The ionisation energy across films that contain aluminium: locating a target value

We search 12 films that contain aluminium for one with an ionisation energy of 3.85 eV within 0.10 eV, calculating ionisation energy with r2SCAN in the unnamed plane-wave code for one candidate at a time.

Earlier calculations give the band gap of each candidate:

```
candidate,crystal structure,film,band gap (eV)
Al2GaInSbAs3(010),Cm,6.2 Å,0.589
AlGa2SbAs2(11-20),P3m1,4.1 Å,1.813
Sc2AlInN4(11-20),R-3m,4.7 Å,0.690
AlBSb2(11-20),R3m,8.1 Å,0.585
Al3InSb3As(11-20),R3m,8.7 Å,0.786
Al4SbAsP2(11-20),R3m,10.1 Å,0.730
YAlInN3(11-20),P3m1,4.8 Å,0.383
AlCuO2(10-10),P6_3/mmc,4.9 Å,1.735
Al2Ga3SbP4(11-20),R3m,5.9 Å,0.437
Al2O3(100),C2/m,17.4 Å,5.230
ZnAlInO4(11-20),R3m,6.6 Å,2.369
AlBN2(010),Pmc2_1,5.0 Å,2.665
```

Among films that contain aluminium, previous calculations indicate that those with a larger band gap mostly have a higher ionisation energy, which is used to select the next candidate.

Starting with AlBSb2(11-20), the ionisation energy is 4.94 eV. The next candidate, YAlInN3(11-20), has a smaller band gap of 0.383 eV, chosen because the last result was too high. Its result is 3.81 eV. This is the crystal that was sought, and the search ends.